Finding the biaxial strain in the (0001) plane at which MoSeS (R3m) reaches a target mean nearest-neighbour distance

At what biaxial strain in the (0001) plane is the mean nearest-neighbour distance of MoSeS (R3m) 2.466 Å, to within 0.001 Å? We find out with rev-vdW-DF2 calculations in Quantum ESPRESSO. Runs are possible only at -1.5, -0.75, 0, +0.75 and +1.5 %.

We start at 0 % and get 2.455 Å. With the value too low, the search turns to +0.75 %, because stretching a crystal usually moves its atoms apart. The run gives 2.461 Å. The last two runs, joined by a straight line, point to about +1.38 %. The next run, at +1.5 %, the nearest available setting, gives 2.466 Å. This lies within the tolerance, so the search ends after three runs.

This table collects the runs described above and keeps their original order.

```json
[
  {"strain (%)": 0, "mean nearest-neighbour distance (Å)": 2.455},
  {"strain (%)": 0.75, "mean nearest-neighbour distance (Å)": 2.461},
  {"strain (%)": 1.5, "mean nearest-neighbour distance (Å)": 2.466}
]
```